The task is to find, among 9 films that contain potassium, one whose work function is 2.2 eV within 0.1 eV. The work function comes from PBEsol calculations in Quantum ESPRESSO 7.5, run for one candidate at a time.

The table lists the mean nearest-neighbour distance for each candidate, as obtained in earlier calculations.

```
candidate,crystal structure,film,mean nearest-neighbour distance (Å)
CsK3(110),P4/mmm,15.1 Å,4.59
K2Ag2Au(100),–,"7 Å, Ag at the surface",2.94
KPb2(001),–,"8 Å, Pb at the surface",3.20
K2MoCl6(111),Fm-3m,22.5 Å,2.59
K2Ni2Au(100),–,"7 Å, Ni at the surface",2.72
CsK(110),P4/mmm,12.2 Å,4.77
K5Sr2As3(100),I4/mmm,8.1 Å,3.24
KNi2Se2(101),I4/mmm,7.4 Å,2.48
KBaSr2(010),–,"13 Å, K at the surface",4.08
```

For films that contain potassium, earlier results link a larger mean nearest-neighbour distance to a smaller work function in most cases. This is used to pick the next candidate.

First up is KPb2(001). Its work function comes out at 4.4 eV. To bring the value down, the next candidate has a larger mean nearest-neighbour distance: CsK3(110) (4.59 Å). The result is 2.3 eV. The value is acceptably close to 2.2 eV, which makes this crystal the answer.